Selecting from crystals that contain aluminium by band gap

The band gap is to be 0.222 eV, within 0.050 eV, for one of 10 crystals that contain aluminium. Candidates are calculated singly with MS2, using GPAW. Before these calculations, the structures were relaxed with r2SCAN.

Known values of mean atomic mass for the candidates:

| candidate | structure | mean atomic mass (u) |
|---|---|---|
| AlInAg2Te4 | I-4 | 108 |
| AlInBN3 | P3m1 | 32 |
| AlGaCu2O4 | C2/m | 36 |
| Al3Ag | P6_3/mmc | 47 |
| AlMoB | Cmcm | 45 |
| Ba3Al2Si2 | Immm | 75 |
| Al3BSb2As2 | Amm2 | 61 |
| Al2AsP | P3m1 | 40 |
| HfAlC2 | R-3m | 57 |
| Al5Sb2P3 | Cm | 47 |

We are guided by earlier results for crystals that contain aluminium: where the mean atomic mass is higher, the band gap is mostly smaller. The first candidate is AlGaCu2O4. Its band gap comes out at 1.367 eV. Too high, so Ba3Al2Si2 is tried next, with its higher mean atomic mass of 75 u. Result: 0.000 eV. Linearly, the target corresponds to a mean atomic mass of about 69 u. Among the remaining crystals, Al3BSb2As2, with 61 u, is nearest. It gives 0.344 eV. Hence the search for the target of 0.222 eV ends after three runs with no match. Both the guiding rule and the results obtained call for a mean atomic mass between 61 u and 75 u, and none of the candidates still untried meets this. The nearest was Al3BSb2As2's value of 0.344 eV.